The aim is to find, among 8 crystals of space group R-3m, a crystal whose product of resistivity and mean free path is 30.74 ×10⁻¹⁶ Ω m² within 1.00 ×10⁻¹⁶ Ω m². We use PBEsol in SIESTA 5.4.2 and calculate one candidate at a time.

Earlier calculations give the volume per atom for every candidate, as listed here.

| candidate | volume per atom (Å³) |
|---|---|
| Mg2InN | 17.017 |
| InCd2N | 18.428 |
| Ca2N | 22.925 |
| NiRu | 12.123 |
| NiCu | 10.738 |
| Sb | 30.472 |
| Li | 19.736 |
| Ti2N | 12.243 |

In earlier results for crystals of space group R-3m, a larger volume per atom usually came with a larger product of resistivity and mean free path. The search makes use of this. The first candidate is Ti2N, and its product of resistivity and mean free path comes out as 8.76 ×10⁻¹⁶ Ω m². Too low, so we pick a larger volume per atom. For Mg2InN, with 17.017 Å³, we get 18.50 ×10⁻¹⁶ Ω m². From the last two results, a linear estimate suggests a volume per atom of about 23.016 Å³. We take Ca2N, the nearest remaining crystal at 22.925 Å³, and get 31.09 ×10⁻¹⁶ Ω m². This crystal meets the target of 30.74 ×10⁻¹⁶ Ω m², so the search stops after three runs.